I want to find which of the 8 crystals of space group I-4m2 reaches a mean nearest-neighbour distance of 2.00 Å, within 0.04 Å. To answer this I calculate one candidate at a time with PBEsol in VASP 6.6.1.

Known values of the mean atomic mass for all candidates:

| candidate | mean atomic mass (u) |
|---|---|
| LaYP2O8 | 34.8 |
| CoNi2Ru3Si3 | 62.6 |
| Ti2Mo2CN | 52.3 |
| Cd2HgTe3 | 134.7 |
| NbAlSiGeO8 | 29.0 |
| MgCd2Te2S | 89.4 |
| Sc5Al2InN8 | 31.6 |
| GdFeCoGe2 | 83.5 |

My choice follows a trend from earlier results for crystals of space group I-4m2: a higher mean atomic mass mostly means a larger mean nearest-neighbour distance.

The first candidate is Cd2HgTe3, with a mean nearest-neighbour distance of 2.81 Å.

The value lies above the target, which points to a lower mean atomic mass. The next candidate is CoNi2Ru3Si3, with 62.6 u, and it yields 2.34 Å.

That is too high, so the next candidate should have a lower mean atomic mass. I chose Sc5Al2InN8, whose mean atomic mass is 31.6 u. It gives 2.00 Å.

This is the crystal I was looking for, so the search ends here.